## Screening crystals that contain nitrogen for a target density of states near the Fermi level

We look for a crystal among 12 crystals that contain nitrogen whose density of states near the Fermi level is 0.41 states/eV per atom, to within 0.01 states/eV per atom. Each candidate is calculated in turn with PW91, using VASP. Earlier calculations provide the volume per atom for every candidate, as summarised below.

\begin{tabular}{lr}
\hline
candidate & volume per atom (Å³) \\
\hline
Zr3Ti2N5 (I4/mmm) & 11.3 \\
VN (rock salt) & 8.8 \\
HfTiWN3 (P3m1) & 10.5 \\
ZrMoN2 (R-3m) & 11.1 \\
TaN (wurtzite) & 13.2 \\
Zr2TaSbN4 (P-6m2) & 13.2 \\
HfTiVN3 (P3m1) & 10.1 \\
NbN (WC type) & 11.2 \\
TiNbW3N5 (P3m1) & 10.4 \\
HfMoCN (P3m1) & 11.3 \\
MoN (NiAs type) & 10.1 \\
ZrHf3N4 (Pm-3m) & 11.8 \\
\hline
\end{tabular}

For crystals that contain nitrogen, previous results indicate that the density of states near the Fermi level is mostly lower where the volume per atom is larger. This trend is used to choose candidates.

1. The search begins with HfTiWN3. Its calculated density of states near the Fermi level is 0.47 states/eV per atom.
2. That is above the target, so we choose ZrMoN2, whose volume per atom of 11.1 Å³ is larger. It gives 0.55 states/eV per atom.
3. This does not follow the rule of thumb: ZrMoN2 takes the result away from the target. Other factors besides the volume per atom play a part, and the search goes on. Since the value is too high, the next candidate is ZrHf3N4, with a larger volume per atom of 11.8 Å³. Its result is 0.33 states/eV per atom.
4. Since the value is too low, the next candidate is Zr3Ti2N5, with a smaller volume per atom of 11.3 Å³. Its result is 0.42 states/eV per atom.

This crystal therefore meets the requirement, which completes the search.